**The biaxial strain in the (111) plane at which InSb (zinc blende) reaches a target in-plane stress**

At which biaxial strain in the (111) plane does the in-plane stress of InSb (zinc blende) come to 1.1 GPa, within 0.1 GPa? Calculations with PET-OMat-S, run in UPET, are used to find out. Calculations are available only at -2, -1, +1 and +2 %.

The first run, at -2 %, gives -1.7 GPa. At this stage the result is too low. It is known that more stretching needs more tensile stress, so the search moved to +1 %, which gave 0.7 GPa.

The change was in the right direction but insufficient. At +2 %, further along, the result is 1.4 GPa. No setting meets the tolerance. The target of 1.1 GPa lies between the results for the neighbouring settings +1 % and +2 %, but neither is close enough. The nearer is +2 %, with 1.4 GPa, and a straight line between the two results reaches the target at about +1.6 %.